Matching a wanted minimum direct gap within crystals that contain tin

Which of 9 crystals that contain tin has a minimum direct gap of 0.682 eV, within 0.050 eV? Candidates are calculated one at a time, using rVV10 in VASP.

The mean nearest-neighbour distance of every candidate is known from earlier calculations. It is listed below.

<table>
<tr><th>candidate</th><th>structure</th><th>mean nearest-neighbour distance (Å)</th></tr>
<tr><td>MgGe2SnO4</td><td>P4mm</td><td>2.09</td></tr>
<tr><td>SnSeS</td><td>P-3m1</td><td>2.71</td></tr>
<tr><td>HfSnSeS3</td><td>P3m1</td><td>2.62</td></tr>
<tr><td>SnSeS</td><td>P2_1/m</td><td>2.68</td></tr>
<tr><td>Ge7SnSe8</td><td>Cm</td><td>2.63</td></tr>
<tr><td>SnO</td><td>P4/nmm</td><td>2.27</td></tr>
<tr><td>SnPbO2</td><td>Cmc2_1</td><td>2.20</td></tr>
<tr><td>ZrSn3Se8</td><td>P-3m1</td><td>2.77</td></tr>
<tr><td>SnTe</td><td>Pnma</td><td>3.02</td></tr>
</table>

Earlier results for crystals that contain tin show a trend. Those with a larger mean nearest-neighbour distance mostly have a smaller minimum direct gap. This guides the choice. Candidate one is SnO. Result: 1.990 eV. The result exceeds the target. So the search moves to a larger mean nearest-neighbour distance, picking SnTe (3.02 Å). The result is 0.482 eV. Too low. ZrSn3Se8, with a smaller mean nearest-neighbour distance of 2.77 Å, comes next. It yields 0.670 eV. This is the crystal sought. The search ends.